**Search over the strain along [110] under uniaxial stress for a target density of AlCuPt2 (P4/mmm)**

To locate the strain along [110] under uniaxial stress giving a density of 14.850 g/cm³ (within 0.010 g/cm³) for AlCuPt2 (P4/mmm), a series of LDA calculations was run in VASP 6.6.1. The grid of settings comprised -1.5, 0, +1.5 and +3 % only.

The initial setting was 0 %, giving 14.915 g/cm³. The value obtained so far was too high. Since stretching a crystal usually lowers its density, the next run used +3 %, which gave 14.775 g/cm³. A straight line through the last two runs reached the target at about +1.4 %. The nearest available setting was +1.5 %, which gave 14.844 g/cm³. This was within the tolerance, and the search ended.